Calculations with SOGGA in VASP are used to find, among 8 crystals that contain carbon, one with a density of 8.141 g/cm³ within 0.300 g/cm³. Each calculation treats a single candidate. The table below gives the known mean atomic mass of every candidate.

```json
[
  {"candidate": "TiMoCN", "structure": "P4mm", "mean atomic mass (u)": 42},
  {"candidate": "MgCN2", "structure": "R-3m", "mean atomic mass (u)": 16},
  {"candidate": "Ta2Nb2CN", "structure": "P3m1", "mean atomic mass (u)": 96},
  {"candidate": "HfTiCN", "structure": "P4mm", "mean atomic mass (u)": 63},
  {"candidate": "ZrTa3C4", "structure": "Cmmm", "mean atomic mass (u)": 85},
  {"candidate": "TiVCN", "structure": "P4mm", "mean atomic mass (u)": 31},
  {"candidate": "ZrTi3C4", "structure": "Cmmm", "mean atomic mass (u)": 35},
  {"candidate": "Nb2CN", "structure": "Imm2", "mean atomic mass (u)": 53}
]
```

Within crystals that contain carbon, those with a higher mean atomic mass have in earlier results mostly shown a higher density. The next candidate is chosen with this in mind.

1. ZrTa3C4 is calculated first and gives 12.565 g/cm³.
2. Being above the target, the result points to a crystal with a lower mean atomic mass. For Nb2CN, with 53 u, the calculation gives 8.099 g/cm³.

The crystal thus meets the target of 8.141 g/cm³, and no further candidate is examined.